Finding the biaxial strain in the (001) plane that gives RbAlO2 (Pna2_1) a chosen minimum direct gap

In this search, the setting that changes is the biaxial strain in the (001) plane, and the goal is a minimum direct gap of 3.97 eV for RbAlO2 (Pna2_1), within 0.01 eV. All runs use PBE in Quantum ESPRESSO 7.5. Only the following settings can be computed: -3, -2, -1 and 0 %.

Starting at 0 %, the calculation returns 3.76 eV. The first run already used a setting at one end of the available range, and its result came out too low. That leaves only settings on one side to try, so the next run uses -2 %. It gives 3.87 eV.

A linear estimate from the last two runs puts the target near -3.8 %. The nearest setting we can use is -3 %, and it yields 3.97 eV. The value now falls within the accepted range around the target, so the search is complete after three runs.